To find which of 13 crystals of three elements reaches a maximum zone-centre phonon frequency without LO shift of 200 cm⁻¹ within 10 cm⁻¹, the candidates are calculated one by one with PET-OMat-S in UPET. Earlier calculations give the mean nearest-neighbour distance of each candidate, as listed below.

```json
[
  {"candidate": "Mg2AlTl (F-43m)", "mean nearest-neighbour distance (Å)": 3.091},
  {"candidate": "YCrGe3 (P6_3/mmc)", "mean nearest-neighbour distance (Å)": 2.597},
  {"candidate": "Y2GaAg (P4/mmm)", "mean nearest-neighbour distance (Å)": 3.113},
  {"candidate": "Mn2Co2N (P4/mmm)", "mean nearest-neighbour distance (Å)": 2.019},
  {"candidate": "AlNiCu2 (F-43m)", "mean nearest-neighbour distance (Å)": 2.495},
  {"candidate": "HfCrN2 (P-3m1)", "mean nearest-neighbour distance (Å)": 2.174},
  {"candidate": "TaNbSi2 (Heusler)", "mean nearest-neighbour distance (Å)": 2.735},
  {"candidate": "Ta3NbNi8 (P3m1)", "mean nearest-neighbour distance (Å)": 2.499},
  {"candidate": "ZrHf4N5 (R-3m)", "mean nearest-neighbour distance (Å)": 2.259},
  {"candidate": "Ti5Al10Rh (P4mm)", "mean nearest-neighbour distance (Å)": 2.752},
  {"candidate": "Y2NiSi3 (P-6m2)", "mean nearest-neighbour distance (Å)": 2.554},
  {"candidate": "Mn2Fe2Co (I4mm)", "mean nearest-neighbour distance (Å)": 2.430},
  {"candidate": "Al3Sb2As (Imm2)", "mean nearest-neighbour distance (Å)": 2.560}
]
```

For crystals of three elements, earlier results indicate that a larger mean nearest-neighbour distance usually comes with a lower maximum zone-centre phonon frequency without LO shift. The search uses this as a guide. A first calculation for Mn2Co2N yields 727 cm⁻¹. The result is too high, so the next candidate should have a larger mean nearest-neighbour distance: Y2GaAg, at 3.113 Å, which gives 148 cm⁻¹. According to a linear estimate from the last two results, the target lies at a mean nearest-neighbour distance of about 3.015 Å. Among those left, Mg2AlTl is nearest (3.091 Å) and gives 202 cm⁻¹. Here the tolerance is met, and this crystal is the one that was looked for.